# Matching a target band gap within crystals that contain titanium

Among 10 crystals that contain titanium, we look for a band gap of 3.39 eV, within 0.10 eV, and run MS2 in GPAW on one candidate at a time. The crystal structures stem from an earlier PBE+D3(BJ) relaxation. For every candidate, we know the mean atomic mass in advance, as the table shows.

| candidate | structure | mean atomic mass (u) |
|---|---|---|
| TiF4 | I4/mmm | 24.8 |
| TiPbBr6 | R3 | 91.8 |
| TiS2 | CdI2 type | 37.3 |
| TiCdCl2O2 | Pmm2 | 43.9 |
| TiSnF8 | Cmmm | 31.9 |
| TiSe2 | CdI2 type | 68.6 |
| TiPbI6 | R3 | 127.1 |
| TiSnS4 | P3m1 | 49.1 |
| TiWTe2Se2 | P-6m2 | 107.5 |
| TiZnCl2O2 | Pmm2 | 36.0 |

Earlier work on crystals that contain titanium shows the band gap mostly falling as the mean atomic mass rises, so candidates with a higher mean atomic mass are expected to have a smaller band gap.

We begin with TiSnS4, which gives 0.66 eV. Too low. The next candidate, TiF4, has a lower mean atomic mass (24.8 u) and yields 3.37 eV. The search therefore ends with this crystal after two runs.